### Pressure as a route to a target volume per atom in Sc2Ge2Te5 (P-3m1)

The question is at which pressure the volume per atom of Sc2Ge2Te5 (P-3m1) reaches 25.3 Å³, within 0.2 Å³. Calculations with rev-vdW-DF2 in VASP answer it. Calculations are available only at 0, 2, 4, 6 and 8 GPa, so the answer must be chosen from these settings.

The first run, at 0 GPa, gives 28.5 Å³. It is known that pressure lowers the volume per atom. The present value is too high, so the search moves to 4 GPa and obtains 26.2 Å³. A straight line through the last two runs reaches the target near 5.6 GPa. The nearest available setting, 6 GPa, gives 25.4 Å³. This agrees with the target of 25.3 Å³ within the tolerance, so the search ends after three runs.